### Cs2PbCl6 (Fm-3m): finding the pressure that gives the wanted minimum direct gap

I want to know at which pressure the minimum direct gap of Cs2PbCl6 (Fm-3m) reaches 2.247 eV, within 0.030 eV. I answer this with HSE06 calculations in VASP. The geometries come from an earlier relaxation with PBE. The available runs cover 0, 1.5, 3 and 6 GPa and nothing in between.

At 0 GPa the result is 2.475 eV. My first run used a setting at one end of the available range, and the value came out too high. That left only the settings on one side. I ran 1.5 GPa next, and it gave 2.260 eV. That is within the tolerance, so I ended the search here after two runs.